In this example we wanted to know at which shear strain ε_xy the energy above the undeformed crystal of BP (zinc blende) reached 5.4 meV/atom, within 0.5 meV/atom. We answered this with PBEsol calculations in the unnamed plane-wave code. We restricted ourselves to +0.29, +0.57, +0.86, +1.14, +1.43, +1.71 and +2 %, because no calculations could be carried out at any other setting.

The first run, at +0.29 %, gave 0.2 meV/atom. At this point the value was too low. We knew that the energy rises as the crystal is deformed further, so we chose +0.86 % as the next setting, on the side that this pointed to. It gave 2.0 meV/atom.

The last step went the right way but not far enough. We moved further, to +1.14 %, and got 3.5 meV/atom. We had moved the right way but not far enough. The next run, further on at +1.43 %, gave 5.5 meV/atom. That result fell within the tolerance of the target, and we ended the search after four runs.